## A worked search: minimum direct gap across crystals that contain germanium

Among 10 crystals that contain germanium, we look for a minimum direct gap of 1.3 eV. Anything within 0.1 eV will do. The minimum direct gap comes from r2SCAN+rVV10 calculations in the unnamed plane-wave code, done for one candidate after another.

Before we start, here is the mean nearest-neighbour distance of each candidate, taken from earlier calculations.

```
candidate	structure	mean nearest-neighbour distance (Å)
HfTa2GeO8	Pmm2	2.0078
HfTi2GeO8	Pm	1.8369
InGeBi3Se7	P3m1	2.8151
Ge2SnN4	Imma	1.9534
ZrTiGe2O6	I4mm	1.9448
Cs2Ge2O3	R-3m	2.2350
GeSnI2Br2	P2/m	2.9245
MgGeO3	R-3	1.8904
ZnGeO2	P4mm	1.9940
Sc2Ge2Se5	P-3m1	2.7062
```

Among crystals that contain germanium, a larger mean nearest-neighbour distance mostly goes with a smaller minimum direct gap. This guides our choice.

First up: InGeBi3Se7. We get a minimum direct gap of 0.8 eV.

With the result below the target, the search moved to Sc2Ge2Se5, whose mean nearest-neighbour distance is smaller at 2.7062 Å, and obtained 0.9 eV.

A linear estimate gives a mean nearest-neighbour distance of about 2.2706 Å. We choose Cs2Ge2O3, whose mean nearest-neighbour distance of 2.2350 Å is the closest remaining. The calculation gives 1.4 eV.

This crystal is the one we were looking for.